## Finding a target bulk modulus among crystals that contain oxygen

Starting from 11 crystals that contain oxygen, candidates were calculated one by one with MACE-MPA-0 in MACE to find one with a bulk modulus of 210 GPa, within 4 GPa. Earlier calculations had already given the volume per atom for every candidate, as shown in the following table.

```
candidate           volume per atom (Å³)
TaNb3Ga4O16 (C2)                  11.084
Zn2SnO4 (Pbam)                    12.103
Y2ScAu3O6 (C2/m)                  16.159
GdAl2GaO6 (Cm)                    11.790
Ba2MoPbO6 (P4/mmm)                15.986
Y3Sc2In3O12 (R3)                  13.525
HfTiTa2O8 (I4/mmm)                10.382
BaCaGe2O6 (P4/mmm)                11.727
CaZn5O6 (Cm)                      13.239
Ti3TaO8 (P2/m)                    11.138
HfTaO4 (Cmmm)                     12.363
```

For crystals that contain oxygen, earlier results indicated that the bulk modulus is mostly lower where the volume per atom is larger. This was used to pick candidates. First, CaZn5O6 was calculated, giving 112 GPa. To raise the value, a smaller volume per atom was needed. HfTiTa2O8, with a volume per atom of 10.382 Å³, came next and gave 260 GPa. The straight line through the two latest results met the target at a volume per atom of about 11.347 Å³, and Ti3TaO8, at 11.138 Å³, was the nearest candidate left. It gave 174 GPa. A straight line through the last two results put the target at a volume per atom of about 10.822 Å³. Of the crystals left, TaNb3Ga4O16 came nearest (11.084 Å³), and it gave 178 GPa. The search closed without a result. From the values obtained and the rule that guided the choice of candidates, the volume per atom sought lay between 10.382 Å³ and 11.084 Å³. Of the candidates still untried, none fell between these limits. Among the crystals computed, TaNb3Ga4O16 was closest, at 178 GPa.